To identify which of 11 crystals that contain germanium reaches a band gap of 6.610 eV, within 0.200 eV, the candidates are calculated in turn with HSE03 in VASP 6.6.1. The crystal structures had been relaxed beforehand with r2SCAN. Each candidate is listed below with its mean atomic mass, known in advance.

\begin{tabular}{lrr}
\hline
candidate & structure & mean atomic mass (u) \\
\hline
MgZnGeO4 & Cm & 32.3 \\
SiGeO4 & P321 & 27.5 \\
Ge2Sb2Te5 & Cm & 114.1 \\
Mg2Ge2Te3SeS2 & Cm & 72.0 \\
GeSnO4 & P321 & 42.6 \\
SiGeSnN4 & P2\_1/m & 39.4 \\
Ge3Te2Se & C2/m & 92.0 \\
Ge2BiSbS5 & Cm & 70.7 \\
Ti2SiGeO8 & Imm2 & 27.0 \\
Mg2Ge2Te3Se2S & Cm & 76.7 \\
Si2GeO6 & C2 & 25.0 \\
\hline
\end{tabular}

For crystals that contain germanium, a higher mean atomic mass has mostly been found together with a smaller band gap. The next candidate is chosen on this basis. As the first candidate, Ti2SiGeO8 is calculated, and its band gap comes out as 2.913 eV. The result falls short of the target, and a candidate with a lower mean atomic mass is therefore chosen, namely Si2GeO6 (25.0 u). It yields 6.503 eV. The target value of 6.610 eV is reached with this crystal, after two runs in total.